The aim is a mean nearest-neighbour distance of 2.7345 Å for W (bcc), within 0.0006 Å, and the biaxial strain in the (110) plane needed for it is determined by calculation (r2SCAN, the unnamed code). The choice of setting is confined to 0, +0.75, +1.5 and +2.25 %, as runs cannot be performed anywhere else.

A first run was made at +0.75 %, giving 2.7381 Å. As the value is too high and the direction could not yet be judged, a second run was carried out at 0 %. A value of 2.7439 Å was obtained. Drawing a straight line through the last two results gives about +1.22 % for the target. At +1.5 %, the nearest setting available, 2.7343 Å was found. This meets the target of 2.7345 Å: at +1.5 %, 2.7343 Å was obtained, after three runs in all.